The aim is to find the biaxial strain in the (110) plane at which the band gap of Ba2ZrHfO6 (P4/mmm) reaches 3.292 eV, within 0.004 eV. Calculations with PBE in Quantum ESPRESSO 7.5 answer this. The structures were not relaxed at the level used here. They were relaxed beforehand with PBEsol. Each calculation must use one of the settings -2.4, -1.6, -0.8 and 0 %. Settings outside this list are not available.

The first run, at 0 %, gives 3.380 eV.
The first run was made at an extreme setting. Its result was too high. This left only the settings on one side as candidates. The next choice was −1.6 %, which gave 3.336 eV.
The result moved toward the target without reaching it. A run further along, at −2.4 %, gives 3.291 eV.
The result meets the target of 3.292 eV within the tolerance. No further run is needed, and the search ends after three runs.
Interpolation between the calculated points gives about −2.382 % for exactly 3.292 eV.